Finding the biaxial strain in the (0001) plane that gives NbVCN (P3m1) the volume per atom we want

To find the biaxial strain in the (0001) plane at which the volume per atom of NbVCN (P3m1) comes to 9.41 Å³ (within 0.04 Å³), I did a series of r2SCAN calculations with VASP. For the setting itself, the options are limited to -3, -1.5, 0, +1.5 and +3 %.

The run at 0 % came first, with 9.86 Å³.
With the current value too high, and given that stretching a crystal usually gives it more volume, the sensible next step was −3 %. It produced 9.42 Å³.
With that, the target of 9.41 Å³ is met within the tolerance, and the search is done.